## The pressure at which NaMgF3 (cubic perovskite) reaches a given volume per atom

To find the pressure at which NaMgF3 (cubic perovskite) has a volume per atom of 12.07 Å³ (within 0.07 Å³), calculations were run with r2SCAN using the unnamed code. The settings covered by the runs are -2, -1, 0, 3, 7, 15, 30, 50, 75 and 100 GPa. No other settings can be checked with this data.

The first setting tried is 0 GPa, and the result is 11.75 Å³. Because pressure lowers the volume per atom, a value that is too low tells us which side to search next. The next setting is −1 GPa, with a result of 11.90 Å³. The last two runs define a straight line that meets the target at about −2.1 GPa. The nearest setting available is −2 GPa, where the calculation gives 12.07 Å³. This is within the tolerance, and the search ends after three runs.